This entry identifies which of 10 crystals that contain nitrogen has a band gap of 0.719 eV, within 0.080 eV. It calculates the band gap for one candidate at a time with revTPSS in VASP. A separate method, r2SCAN, supplies the relaxed crystal structures used here.

Each candidate comes with a known mean atomic mass, given below.

```
candidate   structure  mean atomic mass (u)
Si2PN3           P2_1                 21.53
LiSi2N3        Cmc2_1                 17.52
AlIn3N4            Pm                 53.43
ZrNbN2         P4/mmm                 53.04
Hf3N2            R-3c                112.70
Zn2SiSnN4          Pc                 41.70
Al2Ga3InN6         Cm                 38.50
Ta5NbN6            Cm                 90.14
Si4CN3           Cmmm                 20.80
Cd3SiGe2N6       C2/m                 49.55
```

For crystals that contain nitrogen, earlier results link a higher mean atomic mass to a smaller band gap in most cases. The choice of the next candidate follows this trend. The first candidate is AlIn3N4. Its band gap is 0.250 eV. The result falls short of the target. The search moves to a lower mean atomic mass and takes Zn2SiSnN4 (41.70 u), which gives 1.465 eV. A straight line through the last two results puts the target at a mean atomic mass of about 48.90 u. Among the remaining candidates, Cd3SiGe2N6 comes nearest (49.55 u) and gives 0.552 eV. After three runs, the search stops with no crystal found. The results and the guiding rule give the wanted crystal a mean atomic mass between 41.70 u and 49.55 u, yet none of the untried candidates lies there. Cd3SiGe2N6 comes closest, with 0.552 eV.